Among 9 crystals with the fluorite structure, we look for one with a Debye temperature of 269.87 K, to within 10.00 K. Candidates are calculated one after another with MACE-MPA-0 in MACE.

The candidates, with their known mean atomic mass:

| candidate | mean atomic mass (u) |
|---|---|
| CrH2 | 18 |
| NbO2 | 42 |
| SrCl2 | 53 |
| NiAs2 | 70 |
| PbF2 | 82 |
| SrI2 | 114 |
| CdF2 | 50 |
| BaF2 | 58 |
| NiSi2 | 38 |

Earlier results for crystals with the fluorite structure show that those with a higher mean atomic mass mostly have a lower Debye temperature. This guides the choice of the next candidate.

The first candidate is NiAs2. Its Debye temperature comes out at 229.75 K.

The last result is too low, so the next candidate has a lower mean atomic mass: BaF2, with 58 u. It gives 266.73 K.

This crystal meets the target 269.87 K within the tolerance, so it is the one sought. The search ends after two runs.